At what shear strain between [110] and [001] does the band gap of La2ZnO4 (I4/mmm) reach 0.53 eV, within 0.01 eV? We answer this with PBE calculations in CP2K 2026.2. The crystal structures had been relaxed with PBEsol before these calculations. Runs are limited to 0, +1.12, +2.25 and +3.38 %, and no intermediate settings are available.

Starting at +2.25 %, we obtain 0.48 eV. Because this is below the target and one run cannot show the trend, a second run at +3.38 % is needed. It yields 0.53 eV. This agrees with the target of 0.53 eV within the tolerance, and the search ends after two runs.